The share of Sn replaced by Pb at which the lattice parameter a of Cu2AuSn3 (Cm) reaches 12.9008 Å within 0.0020 Å is sought. It is determined by PET-OMat-S calculations with UPET. Results can be obtained at 0, 5.56, 8.33 and 16.67 % and at no intermediate or additional settings.

The calculation at 8.33 % yields 12.8776 Å. This is too low, and the direction is not yet known, so a second run is made at 0 %. It gives 12.8536 Å. Linear estimation from the last two runs gives about 16.4 %. The run is made at 16.67 %, the closest available, with the result 12.9007 Å. The target of 12.9008 Å is thus met within the tolerance, and the search is concluded after three runs.